The task is to find which of 10 crystals that contain barium has a minimum direct gap of 2.383 eV, within 0.100 eV. The minimum direct gap is calculated for one candidate at a time with SG4 in VASP.

Values of volume per atom for each candidate, from earlier calculations, are listed below.

```
candidate,structure,volume per atom (Å³)
Ba2Al3GaO8,P3,15.0
Ba2HfSe2S2,I4/mmm,27.7
Ba2MgO3,P-3m1,16.5
BaSnO3,cubic perovskite,14.0
BaScGeF,P4/nmm,24.5
Ba2Cu2O3,C2/m,20.5
BaSrTe2,R-3m,38.8
BaTiO3,Amm2,12.7
BaZrO3,cubic perovskite,14.6
Ba2GaIn3O8,P3,18.2
```

In earlier results for crystals that contain barium, volume per atom and minimum direct gap mostly change in opposite directions. Candidates are chosen accordingly. First run: BaScGeF, with a minimum direct gap of 0.578 eV. The result falls short of the target. The next candidate has a smaller volume per atom: BaTiO3 (12.7 Å³), which gives 2.400 eV. The result matches the target, which identifies this crystal as the one sought and ends the search.